NbN (NiAs type): the biaxial strain in the (11-20) plane that gives a wanted density

We searched for the biaxial strain in the (11-20) plane that brings the density of NbN (NiAs type) to 8.314 g/cm³ within 0.008 g/cm³, using SCAN in VASP. No setting other than -0.5, 0, +0.5 and +1 % can be run.

First result: 8.430 g/cm³, at −0.5 %. So far the result is too high, and stretching a crystal usually lowers its density. The search therefore moves to 0 %, with 8.375 g/cm³.

A linear estimate from the last two runs puts the target at about +0.55 %, so we run the closest setting, +0.5 %, and get 8.318 g/cm³. That matches 8.314 g/cm³ within tolerance, so the search stops here, after three runs.